We seek the biaxial strain in the (001) plane that brings the band gap of Zn4SiGeSn2N8 (P1) to 1.26 eV, within 0.01 eV, using PBE calculations in GPAW 26.7.0. Restriction: the setting is limited to -3, -2, -1 and 0 %.

First run, at 0 %: 1.14 eV. Since the first run already sat at an end of the range and came out too low, every remaining candidate lies on one side of it. Next: -1 %. Result: 1.21 eV. The last two runs, joined by a straight line, put the target near -1.7 %. Run at -2 %, the closest available: 1.26 eV. The result lies within the tolerance around the target 1.26 eV. The search stops after three runs.

Table of runs, in the order performed:

```
strain (%)  band gap (eV)
0                    1.14
-1                   1.21
-2                   1.26
```